## Setting the volume per atom of SiC (P6_3mc) by varying the biaxial strain in the (0001) plane

The volume per atom of SiC (P6_3mc) depends on the biaxial strain in the (0001) plane. Runs with PET-OMAD-S+D3(BJ) in UPET 0.3.1 are used to find where it comes to 10.874 Å³, within 0.060 Å³. Runs can only be done at 0, +1.5, +3 and +4.5 %. Nothing in between is available.

Starting at 0 %, the calculation returns 10.167 Å³. So far the result is too low. It is known that stretching a crystal usually gives it more volume. This points to +3 % as the next setting, and it gives 10.718 Å³. Joining the last two results by a straight line gives about +3.8 % for the target. At +4.5 %, the nearest setting, the result is 11.002 Å³. Settings +3 % and +4.5 % are neighbours, and their results enclose 10.874 Å³. Both miss the tolerance. The best available choice is +4.5 %, giving 11.002 Å³, while a straight line between the two results crosses the target at about +3.8 %.

The table lists all runs described above, in the order in which they were made.

| strain (%) | volume per atom (Å³) |
|---|---|
| 0 | 10.167 |
| 3 | 10.718 |
| 4.5 | 11.002 |